Choosing the biaxial strain in the (10-10) plane for a desired volume per atom in Si (P6_3/mmc)

At which biaxial strain in the (10-10) plane does the volume per atom of Si (P6_3/mmc) come to 19.403 Å³, within 0.080 Å³? This is determined here with PBEsol calculations carried out in Quantum ESPRESSO 7.5. Only the settings -3, -1.5, 0, +1.5 and +3 % are available for the runs.

The initial run is made at 0 % and gives 20.006 Å³. Stretching a crystal usually gives it more volume, as is known from physics. With the current value too high, this fixes the side on which the next setting lies, and −3 % was therefore run. Its result was 19.154 Å³.

Drawing a straight line through the last two runs places the target near −2.1 %. The closest setting that can be used is −1.5 %, and there the result is 19.561 Å³. Since the target of 19.403 Å³ falls between the results for −3 % and −1.5 %, and these are neighbouring settings, no setting in between is available to try. Neither result is within the tolerance, so the search stops here. The better of the two is −1.5 %, with 19.561 Å³, and interpolating linearly gives about −2.1 % as the point where the target would be met.